**Picking a crystal from crystals that contain bismuth by its mean nearest-neighbour distance**

The task is to pick out, among 13 crystals that contain bismuth, one with a mean nearest-neighbour distance of 2.763 Å, within 0.040 Å. Each candidate is calculated in turn with AM05 in SIESTA 5.4.2. For every candidate, the mean atomic mass is known in advance and given in the following table.

```
candidate   structure  mean atomic mass (u)
NaBiTe2      I4_1/amd                 121.8
AlFeBi2O6        C2/m                  59.7
LiBiF6            R-3                  41.2
Pd2PtBi3         R-3c                 172.5
LiBiTe2      I4_1/amd                 117.8
BiSb             P2/c                 165.4
NaBi3        P6_3/mmc                 162.5
In2Ag2Bi           Cm                 130.9
GaIn3Bi3As       Pmm2                 139.5
SrCuBiS3         Cmcm                  76.1
ScAu2BiO4       P-3m1                  89.0
Ca3BiCl3        Pm-3m                  62.2
FeRuBi2O6          R3                  67.1
```

In earlier calculations on crystals that contain bismuth, a higher mean atomic mass has mostly been accompanied by a larger mean nearest-neighbour distance, which gives the search a sensible direction.

The first candidate is BiSb, and its mean nearest-neighbour distance comes out at 2.974 Å.

That is too high, so the next candidate should have a lower mean atomic mass: GaIn3Bi3As, with 139.5 u. It gives 2.791 Å.

With that, the target of 2.763 Å is met within the tolerance, and the search has found its crystal after two runs.